**The density of states near the Fermi level of crystals that contain tantalum and the search for a wanted value**

The aim of this search is to find which of 11 crystals that contain tantalum has a density of states near the Fermi level of 0.36 states/eV per atom, within 0.03 states/eV per atom. The density of states near the Fermi level is calculated with PBEsol in VASP 6.6.1 for one candidate at a time. For all candidates the mean atomic mass is available in advance, as shown below.

| candidate | mean atomic mass (u) |
|---|---|
| TiTaB2 (P4/mmm) | 62.6 |
| Ta2W2CN3 (Cm) | 98.0 |
| Ti4TaC5 (I4/mmm) | 43.2 |
| TaGaNi3Cu3 (Pmmm) | 77.2 |
| TaBe2 (cubic Laves) | 66.3 |
| TiTaC2 (Pmm2) | 63.2 |
| Ti2TaVC4 (C2/m) | 47.0 |
| Ta4SeS (P4mm) | 139.1 |
| SrCaTa2O6 (Imm2) | 58.6 |
| TaNi3 (Fm-3m) | 89.3 |
| TaReW (Amm2) | 183.7 |

Among crystals that contain tantalum, earlier results show that those with a higher mean atomic mass mostly also have a higher density of states near the Fermi level. This trend guided the choice of candidates. For TaGaNi3Cu3, the first candidate, the density of states near the Fermi level is 0.95 states/eV per atom. With the result too high, Ti4TaC5 is chosen next for its lower mean atomic mass of 43.2 u. It gives 0.22 states/eV per atom. A linear estimate from the two most recent results places the target near a mean atomic mass of 49.7 u. Among the crystals left, Ti2TaVC4, with 47.0 u, is closest and yields 0.37 states/eV per atom. The result agrees with the target of 0.36 states/eV per atom within the tolerance, and the search among the crystals ends here.